Selecting a crystal from crystals of four elements by its effective electron mass

Among 14 crystals of four elements, we seek one whose effective electron mass equals 0.26 mₑ within 0.03 mₑ, evaluating the candidates one after another with rev-vdW-DF2 in CP2K. The calculations start from structures that had already been relaxed with PBE.

The candidates and their band gaps, known from earlier calculations, are listed below.

\begin{tabular}{lr}
\hline
candidate & band gap (eV) \\
\hline
YAl4GaN6 (Cm) & 2.79 \\
HfTiSi2C4 (P3m1) & 0.98 \\
Pb4Te2SeS (Pmm2) & 0.37 \\
Zn3Cd2PbSe6 (Cm) & 1.11 \\
Al12SbAsP10 (Amm2) & 0.97 \\
Al2Ga2As3N (C2) & 0.31 \\
KLiTa2O6 (R3) & 2.64 \\
ScTaN2F2 (P-4m2) & 2.43 \\
Al3GaAs3N (Cm) & 0.55 \\
YTaN2F2 (P-4m2) & 1.93 \\
Sr2TiSnO6 (I4/m) & 2.75 \\
Zn3Hg2PbSe6 (Cm) & 0.95 \\
YSc3Al4N8 (R-3m) & 0.71 \\
Sc3Al4InN8 (R-3m) & 1.41 \\
\hline
\end{tabular}

Earlier results for crystals of four elements show that those with a larger band gap mostly have a larger effective electron mass, and this guided the choice of candidates.

The first candidate is Sc3Al4InN8, whose effective electron mass comes out as 0.45 mₑ. Since the result lies above the target, we turn to a crystal with a smaller band gap, namely Zn3Hg2PbSe6 (0.95 eV), which yields 0.27 mₑ. That places it within the tolerance, and the search concludes after two runs.